Screening crystals of space group I-4 for a target band gap

Task: find which of 9 crystals of space group I-4 has a band gap of 2.835 eV, within 0.100 eV. The band gap is calculated for one candidate at a time, with PBE in FLEUR. Before these calculations, the structures were relaxed with PBEsol.

For every candidate, the mean atomic mass is known in advance. It is given below.

| candidate | mean atomic mass (u) |
|---|---|
| ZnAl2Se4 | 62.18 |
| YNbSi2O8 | 30.50 |
| ScZnCdCuS4 | 51.82 |
| VAlSe4 | 65.63 |
| YNbGe2O8 | 37.92 |
| Cd2SiGeAs4 | 78.15 |
| Li2AlInSe4 | 58.95 |
| Si4PbC5 | 37.96 |
| ZnIn2Se4 | 87.27 |

In earlier results for crystals of space group I-4, mean atomic mass and band gap mostly move in opposite directions. A higher mean atomic mass points to a smaller band gap. The next candidate is picked on that basis.

The first run is on VAlSe4. It gives 0.292 eV. Too low. Next is a crystal with a lower mean atomic mass: YNbSi2O8, at 30.50 u. It gives 2.822 eV. This crystal fits the target 2.835 eV. The search ends here, after two runs.